Question: at which strain along [0001] under uniaxial stress does the transverse strain of SiC (wurtzite) reach −0.20 %, within 0.02 %? Calculations with PBEsol in GPAW 26.7.0 answer it. Runs are possible only at -2.4, -1.2, +1.2 and +2.4 %.

A run at +1.2 % opens the search with −0.11 %. Because a crystal that is stretched in one direction usually shrinks across it, a value that is too high calls for a step toward +2.4 %. That run yields −0.21 %.

With this result inside the tolerance, the search ends. It takes two runs in all. The runs, interpolated, place exactly −0.20 % at roughly +2.28 %.